The question is what pressure brings the volume per atom of NaYS2 (R-3m) to 21.04 Å³, give or take 0.04 Å³. It is settled by LDA calculations in GPAW. No setting other than 0, 0.5, 1 and 2 GPa can be run.

Starting at 1 GPa, the value comes out at 20.83 Å³. 0 GPa is tried next because the value so far is too low and pressure lowers the volume per atom. The result is 21.21 Å³.

A straight line through the last two runs reaches the target at about 0.45 GPa. The nearest available setting, 0.5 GPa, gives 21.01 Å³. That meets the target of 21.04 Å³ within the tolerance, so no further runs are needed.